## Finding a target bulk modulus among crystals of space group Cm

The goal is a crystal with a bulk modulus of 343 GPa. A deviation of up to 5 GPa is accepted. There are 10 crystals of space group Cm to choose from. We calculate them one by one with PET-OMat-S+D3(BJ) in UPET.

Earlier calculations provide the volume per atom for each candidate, as listed in the table.

```
candidate	volume per atom (Å³)
TaNb2Sb3	20.79
Ga4BiSb3	29.64
TaNb2N3	10.83
ScAl2GaIn2N6	12.86
GaIn3Se4	28.10
As4Se3S3	22.02
Mg3Zn3Te2Se4	26.23
ZnCd6Te6S	32.15
Bi6Te3Se4S2	29.36
Hf3VO8	13.89
```

Earlier work on crystals of space group Cm shows a trend. A larger volume per atom mostly comes with a lower bulk modulus. The next candidate is chosen with this in mind.

Mg3Zn3Te2Se4 is calculated first. It gives 50 GPa. This is too low. So a crystal with a smaller volume per atom is next: TaNb2N3, with a volume per atom of 10.83 Å³. It gives 342 GPa. This is the crystal that was sought.